The task here is to find the biaxial strain in the (001) plane that brings the density of Si4GeSnN8 (Pm) to 4.329 g/cm³, with a tolerance of 0.009 g/cm³. The answer comes from calculations with PBE using VASP 6.6.1. Calculations are available only at the following settings: -3, -2, -1 and 0 %.

Our starting point is -1 %, which gives 4.205 g/cm³. The value so far is too low. Since stretching a crystal usually lowers its density, the next setting should lie on the side this indicates, so we try -3 %. It gives 4.324 g/cm³. With this, the target of 4.329 g/cm³ is met within the tolerance, and the search is complete.